## Mean nearest-neighbour distance of Ge2BiSbTe5 (Cm) as a function of share of Te replaced by Se

For Ge2BiSbTe5 (Cm), which share of Te replaced by Se gives a mean nearest-neighbour distance of 2.644 Å, within 0.008 Å? Each run is a PBE calculation in VASP 6.6.1. Runs can be made only at 0, 20, 60, 80 and 100 %. Settings in between cannot be run.

The first run is at 20 %. It gives 2.810 Å. Too high. A single run cannot tell which way to go. The next run is at 80 %: 2.660 Å. The last step went the right way but not far enough. The next run is at 100 %, further on. It gives 2.640 Å. The tolerance is met. The search stops here.

All runs are collected below. They appear in the order in which they were made.

```
share replaced (%)	mean nearest-neighbour distance (Å)
20	2.810
80	2.660
100	2.640
```